For ZnCd3Se2S2 (Pmm2), the share of Cd replaced by Hg is sought that brings the lattice parameter c to 5.961 Å, within 0.003 Å, using r2SCAN calculations in VASP. Calculations are available only at 0, 33.3, 66.7, 83.3 and 100 %.

At 33.3 %, the first run yields 5.921 Å.
Below the target, and with one run the way to go is unclear. The run at 0 % gives 5.902 Å.
The change went the wrong way, so the next run is at 83.3 %, on the opposite side, yielding 5.942 Å.
The last step went the right way but not far enough. The next run, further on at 100 %, gives 5.961 Å.
This is within the tolerance, so the search ends.